Searching crystals of space group R32 for a chosen Sommerfeld coefficient

Let's find which of 11 crystals of space group R32 reaches a Sommerfeld coefficient of 1.566 mJ/(K²·mol of atoms), within 0.080 mJ/(K²·mol of atoms). The Sommerfeld coefficient of each candidate comes from PBEsol+DMFT in w2dynamics, one at a time. Before these calculations, the crystal structures had already been relaxed with r2SCAN. The DMFT results are for the paramagnetic state at 600 K.

Earlier calculations give us the maximum instantaneous d-shell moment for each candidate. They are collected here:

```
candidate  max. instantaneous moment of a d shell (μB)
Pd3Se2                                           0.828
TaV2N3                                           1.667
VMo2N3                                           1.711
Nb3Al2Mo3                                        1.769
Al5Mo                                            1.722
Ta2VN3                                           1.642
Al2Ru3Mo3                                        1.759
InPd5                                            0.688
VW2N3                                            1.734
TaMo2N3                                          1.684
Mo3PC2                                           1.717
```

We can lean on what is known for crystals of space group R32. There, those with a larger maximum instantaneous d-shell moment have mostly shown a larger Sommerfeld coefficient, and this guides the choice.

First we calculate Al2Ru3Mo3. The result is 2.233 mJ/(K²·mol of atoms).

The value is above the target, so we move to Ta2VN3, with its smaller maximum instantaneous d-shell moment of 1.642 μB. It gives 0.105 mJ/(K²·mol of atoms).

Fitting a straight line through the last two results gives a maximum instantaneous d-shell moment near 1.722 μB. We pick Al5Mo, at 1.722 μB, the nearest one left, and get 0.671 mJ/(K²·mol of atoms).

The result is below the target, so we pick a crystal with a larger maximum instantaneous d-shell moment, namely VW2N3 at 1.734 μB, and get 1.542 mJ/(K²·mol of atoms).

That is within the tolerance, so this crystal is the one we were looking for, found after four runs.